**Target band gap in crystals of space group C2: candidate search**

The question is which of 14 crystals of space group C2 reaches a band gap of 1.592 eV within 0.200 eV. Calculations with PBE in GPAW address one candidate at a time. All crystal structures come from a prior relaxation with PBEsol.

The table lists the mean atomic mass of each candidate, known beforehand.

\begin{tabular}{lr}
\hline
candidate & mean atomic mass (u) \\
\hline
In4Cu3AgS8 & 63 \\
NaLiTa2Ge2O10 & 44 \\
AlIn4As3N2 & 74 \\
In6BiSbAs2P2 & 103 \\
ZrSi3O8 & 25 \\
TiSi3O8 & 22 \\
NaLiTaNbO6 & 40 \\
SiCO4 & 17 \\
AlGaAsP & 51 \\
KInP2O7 & 30 \\
Al2Ga4SbAs4P & 65 \\
Nb2ZnCdS7 & 53 \\
Ge2Se3S & 69 \\
Si3Ge5Sn2 & 68 \\
\hline
\end{tabular}

The choice relies on earlier results for crystals of space group C2: where the mean atomic mass is higher, the band gap is mostly smaller. ZrSi3O8 is calculated first: 5.242 eV. A candidate with a higher mean atomic mass should bring the value down. The next one is Ge2Se3S, whose mean atomic mass is 69 u, and it gives 1.519 eV. This crystal matches the target of 1.592 eV. The search ends after two runs.